# Finding the thickness of a film with (100) faces that gives Ti2N (rutile) the wanted work function

Which thickness of a film with (100) faces gives Ti2N (rutile) a work function of 2.49 eV, within 0.01 eV? Calculations with PBE in SIESTA 5.4.2 settle this. The workflow accepts only 5, 9.9, 14.9 and 19.8 Å as settings, so the answer has to come from this list.

The first run, at 19.8 Å, gives 2.44 eV. We begin at the edge of the range and get a value that is too low. This leaves one direction open, so we continue with 14.9 Å and obtain 2.45 eV.

Since the last step helps but is too small, we go on to 9.9 Å and obtain 2.49 eV. That is close enough to the target of 2.49 eV, and the search ends.